Looking through films with (001) faces for a target value of band gap

Question: which of 11 films with (001) faces has a band gap of 3.130 eV, within 0.100 eV? The band gap is calculated for one candidate at a time, with r2SCAN in the unnamed code.

Earlier calculations give the mean nearest-neighbour distance of each candidate:

\begin{tabular}{lrrr}
\hline
candidate & crystal structure & film & mean nearest-neighbour distance (Å) \\
\hline
AgCl(001) & – & 11 Å, Ag at the surface & 2.740 \\
Y(001) & fcc & 10.0 Å & 3.463 \\
Ag2SeO4(001) & Fddd & 12.5 Å & 1.858 \\
NaIO4(001) & I4\_1/a & 5.7 Å & 1.881 \\
HfTa2Si6(001) & C222 & 13.3 Å & 2.577 \\
Ag(001) & fcc & 8.1 Å & 2.871 \\
Th2CeO6(001) & Immm & 11.7 Å & 2.306 \\
TiNiSi(001) & Pnma & 3.5 Å & 2.321 \\
SrGeF6(001) & Fm-3m & 12.6 Å & 1.867 \\
LiNbO3(001) & C2/c & 9.8 Å & 1.857 \\
TiO2(001) & P2\_1/c & 10.0 Å & 1.833 \\
\hline
\end{tabular}

Guide for the choice: in earlier results for films with (001) faces, a larger mean nearest-neighbour distance mostly comes with a smaller band gap.

1. Run 1 is Ag2SeO4(001). Result: 1.140 eV.
2. The result lies below the target. The next candidate therefore has a smaller mean nearest-neighbour distance: TiO2(001), at 1.833 Å, which gives 3.195 eV.

This crystal fits the target, and the search ends after two runs.